A crystal with a given band gap among crystals that contain antimony

We look among 8 crystals that contain antimony for a band gap of 0.42 eV within 0.09 eV, calculating one candidate after another with r2SCAN in VASP. Already available for all candidates is the mean atomic mass:

\begin{tabular}{lrr}
\hline
candidate & structure & mean atomic mass (u) \\
\hline
FeSbO4 & I-4m2 & 40 \\
SbF3 & Fm-3m & 45 \\
Ga5InSb4As2 & Cm & 92 \\
GaInSb2 & P4/mmm & 107 \\
AlGa2Sb3 & C222\_1 & 89 \\
Al4Sb2AsP & Pmm2 & 57 \\
KSnSb & P6\_3mc & 93 \\
AlGa2In3Sb6 & P1 & 103 \\
\hline
\end{tabular}

Guide: for crystals that contain antimony, earlier results show a smaller band gap mostly where the mean atomic mass is higher. The first run, for SbF3, gives 4.07 eV. Too high. Next is GaInSb2, whose mean atomic mass is higher (107 u). Result: 0.00 eV. By a straight line through the last two results, the target lies at a mean atomic mass of about 101 u, so AlGa2In3Sb6 (103 u) is next: 0.39 eV. This crystal is therefore the answer, found after three runs.